**Searching point defects in crystals that contain bismuth for a wanted substitution energy**

Our aim was to find a candidate among 11 point defects in crystals that contain bismuth with a substitution energy within 0.20 eV of 2.44 eV. The calculations were done one crystal at a time in the unnamed code with r2SCAN.

The table below lists the change in volume per atom of each candidate, taken from earlier calculations.

| candidate | crystal structure | defect | change in volume (%) |
|---|---|---|---|
| Ag4SnBi | F-43m | In-doped, cell of 24 atoms | −1.411 |
| Ca3TiBi2C | P-6m2 | Ge-doped, cell of 28 atoms | −1.400 |
| B3BiO6 | C2 | Sn-doped, cell of 40 atoms | 6.155 |
| Zn2BiSbO6 | R-3 | F-doped, cell of 30 atoms | 2.259 |
| Pt2Bi2O7 | Fd-3m | As-doped, cell of 44 atoms | −0.307 |
| AlGaBi2O6 | R3 | Ti-doped, cell of 40 atoms | −1.832 |
| YBi2BrO4 | P4/mmm | I-doped, cell of 32 atoms | 1.752 |
| BaAgBi | P6_3/mmc | Sr-doped, cell of 24 atoms | −1.185 |
| Y2BiO2 | I4/mmm | N-doped, −0.75% biaxial strain in the (001) plane, cell of 25 atoms | 2.270 |
| GaBiTeO6 | P312 | Ge-doped, cell of 54 atoms | 0.720 |
| BiAsSe | Pnma | Te-doped, cell of 24 atoms | 1.587 |

Earlier results for point defects in crystals that contain bismuth show that those with a larger change in volume per atom mostly have a higher substitution energy. We used this to guide which candidate to try.

The first candidate is Sr-doped BaAgBi, and its substitution energy comes out as 0.28 eV. This is lower than we want, so we went to Ge-doped GaBiTeO6, whose change in volume per atom of 0.720 % is larger. We get 2.39 eV. So this is the crystal we were looking for.